Among 9 crystals that contain aluminium, we look for one with a minimum direct gap of 3.95 eV, to within 0.20 eV. Candidates are calculated one after another with r2SCANh in the unnamed plane-wave code. The geometries are those obtained by relaxing each crystal with PBEsol. The mean atomic mass of each candidate is already known and is listed below.

| candidate | structure | mean atomic mass (u) |
|---|---|---|
| Al2InB2N5 | R3m | 26 |
| Al2GaB2N5 | R3m | 22 |
| LaAl2BiO6 | R32 | 50 |
| AlGa3In2N6 | P3m1 | 46 |
| AlGa3In2As6 | P3m1 | 76 |
| La2ScAlO6 | P2_1/c | 45 |
| AlGa3In2P6 | P3m1 | 54 |
| ScAl2B2N5 | R3m | 19 |
| AlGa3In2Sb6 | P3m1 | 100 |

Earlier results for crystals that contain aluminium show that those with a higher mean atomic mass mostly have a smaller minimum direct gap. This guides the choice of the next candidate.

The first candidate is Al2InB2N5, with a minimum direct gap of 2.01 eV. Below the target: the next choice is ScAl2B2N5, with a lower mean atomic mass of 19 u, giving 4.04 eV. This is the crystal sought. It was found after two runs.